At what pressure does the mean nearest-neighbour distance of In2NiAg (P3m1) reach 2.6255 Å, to within 0.0040 Å? This question is addressed here by calculations with r2SCAN in VASP 6.6.1. The set of settings at which calculations were possible is limited to 0, 4, 8, 12 and 16 GPa.

Calculated at 0 GPa, the value is 2.6888 Å.

The value obtained so far is too high. Since pressure usually brings the atoms closer together, the next run uses 4 GPa, which gives 2.6636 Å.

The change was in the right direction but insufficient. Continuing in the same direction, a calculation at 12 GPa gives 2.6273 Å.

Since this agrees with the target of 2.6255 Å to within the tolerance, the search concludes after three runs.